We are looking for a crystal among 14 crystals of space group Cmmm with a maximum zone-centre phonon frequency without LO shift of 621.7 cm⁻¹, give or take 20.0 cm⁻¹. Each candidate is calculated in turn with PET-OMAD-S in UPET. The table below lists the mean nearest-neighbour distance for each candidate, as found in earlier calculations.

| candidate | mean nearest-neighbour distance (Å) |
|---|---|
| Al3Pt5 | 2.60 |
| HfTiS4 | 2.42 |
| HfNb5N6 | 2.17 |
| AlWS4 | 2.34 |
| HfTaSi2 | 2.61 |
| Ba3SrSi8 | 2.71 |
| RuSiO4 | 1.81 |
| Ti4Al3Si | 2.75 |
| Cs2Ge2BrCl5 | 2.83 |
| AgMo | 2.62 |
| Al3Pd5 | 2.59 |
| Li7Pb2 | 2.77 |
| Al3PtRh2 | 2.59 |
| HfSi | 2.70 |

For crystals of space group Cmmm, earlier results suggest that the mean nearest-neighbour distance and the maximum zone-centre phonon frequency without LO shift tend to move in opposite directions: a larger mean nearest-neighbour distance mostly means a lower maximum zone-centre phonon frequency without LO shift. That guides which candidate to try.

1. The first candidate is AgMo, and its maximum zone-centre phonon frequency without LO shift comes out as 210.7 cm⁻¹.
2. To bring the value up, we choose a crystal with a smaller mean nearest-neighbour distance, namely RuSiO4 (1.81 Å). The result is 865.2 cm⁻¹.
3. Drawing a straight line through the last two points, the target should be near a mean nearest-neighbour distance of 2.11 Å. We take HfNb5N6 (2.17 Å), the nearest one left, and get 623.2 cm⁻¹.

This is close enough to the target of 621.7 cm⁻¹, so the search ends with this crystal after three runs.